For Cr2WB3 (Amm2), the in-plane stress is to be brought to 11.673 GPa, within 1.000 GPa, by choosing the biaxial strain in the (001) plane. Calculations with PBEsol in VASP at different settings settle the question. Calculations are available only at -2, -1, +1 and +2 %, so the answer has to be chosen from among these settings.

Starting at −2 %, the result is −13.390 GPa. We know that more stretching needs more tensile stress. With the value so far too low, this tells us to continue with −1 %, and that run yields −6.501 GPa. A straight line through the last two runs reaches the target at about +1.6 %. The nearest available setting is +2 %, which gives 11.750 GPa. This is within the tolerance, so the search ends here after three runs.